### CsCdF3 (cubic perovskite): steering its mean nearest-neighbour distance with the biaxial strain in the (001) plane

Calculations with PBEsol in VASP are used to find the biaxial strain in the (001) plane at which the mean nearest-neighbour distance of CsCdF3 (cubic perovskite) comes to 2.4238 Å, within 0.0020 Å. The available runs cover -2, -1, 0, +1 and +2 % and nothing in between.

The first run, at 0 %, gives 2.4207 Å. It is known that stretching a crystal usually moves its atoms apart. With the current value too low, the search moves to +1 % and obtains 2.4249 Å.

The value meets the target of 2.4238 Å within the tolerance. The search is complete after two runs. Between the runs, interpolation puts the exact value of 2.4238 Å at about +0.74 %.